I want to find the pressure at which Zr2Ti4NbN7 (R-3m) has a volume per atom of 10.33 Å³, within 0.02 Å³. For this I use rSCAN in VASP 6.6.1. My calculations are limited to the following settings: 0, 3, 6 and 12 GPa.

Starting at 0 GPa, I find 10.42 Å³. I have a value that is too high. Because pressure lowers the volume per atom, the next setting to try is 6 GPa, and it yields 10.21 Å³. The linear estimate from the last two runs is about 2.6 GPa. The nearest setting I can use is 3 GPa, and there I obtain 10.32 Å³. This is close enough to the target of 10.33 Å³, and the search ends after three runs.